Among 12 films that contain arsenic, we look for one whose ionisation energy is 5.066 eV, give or take 0.020 eV, using WC in SIESTA 5.4.2 to calculate one candidate after another. These calculations start from structures that had already been relaxed with r2SCAN. From earlier calculations, the band gap of each candidate is already known:

```json
[
  {"candidate": "CuPbAsO4(010)", "crystal structure": "P-1", "film": "11.4 Å", "band gap (eV)": 2.082},
  {"candidate": "In5Sb2AsP2(11-20)", "crystal structure": "R3m", "film": "4.4 Å", "band gap (eV)": 1.562},
  {"candidate": "Ga2In3As5(11-20)", "crystal structure": "R3m", "film": "8.4 Å", "band gap (eV)": 1.073},
  {"candidate": "AlIn2SbAs2(100)", "crystal structure": "Imm2", "film": "6.4 Å", "band gap (eV)": 0.311},
  {"candidate": "In3As2P(100)", "crystal structure": "Imm2", "film": "4.3 Å", "band gap (eV)": 1.740},
  {"candidate": "AlGaInAs3(010)", "crystal structure": "Imm2", "film": "10.3 Å", "band gap (eV)": 0.782},
  {"candidate": "AlGa2As3(11-20)", "crystal structure": "P3m1", "film": "4.0 Å", "band gap (eV)": 1.780},
  {"candidate": "In3SbAsP(010)", "crystal structure": "Cm", "film": "6.6 Å", "band gap (eV)": 0.464},
  {"candidate": "Al3GaIn2As3P3(010)", "crystal structure": "Cm", "film": "12.1 Å", "band gap (eV)": 1.147},
  {"candidate": "SrCuAs(11-20)", "crystal structure": "P6_3/mmc", "film": "8.4 Å", "band gap (eV)": 0.699},
  {"candidate": "In2AsP(11-20)", "crystal structure": "R3m", "film": "8.5 Å", "band gap (eV)": 1.178},
  {"candidate": "Al3AsPN(11-20)", "crystal structure": "P3m1", "film": "5.5 Å", "band gap (eV)": 0.615}
]
```

Within films that contain arsenic, earlier results link a larger band gap to a higher ionisation energy in most cases. That link steers the choice.

The search starts with AlGa2As3(11-20), whose ionisation energy turns out to be 5.313 eV. That is too high, so the next candidate should have a smaller band gap: In5Sb2AsP2(11-20), at 1.562 eV. It gives 5.067 eV. The value lies within the tolerance, which makes this crystal the answer to the search.